### InMo6Se8 (R-3): biaxial strain in the (0001) plane needed for a given volume per atom

Goal: find the biaxial strain in the (0001) plane at which the volume per atom of InMo6Se8 (R-3) reaches 21.091 Å³, within 0.050 Å³. Calculated with PET-OMat-S in UPET. We can compute at -1, 0, +1 and +2 % and at no other settings.

At 0 % the value is 21.441 Å³. So far the value is too high. We know that stretching a crystal usually gives it more volume. That points to -1 %, which gives 21.105 Å³. That is within the tolerance. We stop here.